Finding a crystal with a given longitudinal speed of sound among crystals that contain vanadium

Which of 11 crystals that contain vanadium has a longitudinal speed of sound of 8.89 km/s, within 0.20 km/s? To find out, we calculate the longitudinal speed of sound with PET-OMat-S in UPET, one candidate at a time. The following table gives, for each candidate, the volume per atom found in earlier calculations.

```
candidate            volume per atom (Å³)
Ta2V2Si4As3P (I4mm)                 15.13
NbVNi4 (Pmmn)                       12.29
ZrHfVN3 (P3m1)                      10.96
Hf2VC3 (Immm)                       11.40
Ta3V2CrC6 (P-6)                     10.89
LiVTe2 (R-3m)                       23.61
TiNbVSi6 (P2)                       13.94
HfVO4 (P2_1/c)                      11.49
La2TiVO6 (Fm-3m)                    12.49
NbVC2 (Imma)                        10.31
V2SnPbH2 (Pmm2)                     13.58
```

A useful guide here comes from earlier results for crystals that contain vanadium. In these, a larger volume per atom is mostly found together with a lower longitudinal speed of sound, and we chose candidates accordingly. We begin the search with Ta3V2CrC6 and obtain a longitudinal speed of sound of 6.44 km/s. That lies below the target, so we move to NbVC2, which has a smaller volume per atom of 10.31 Å³. The calculation gives 8.75 km/s. This is the crystal we were looking for, so the search ends here after two runs.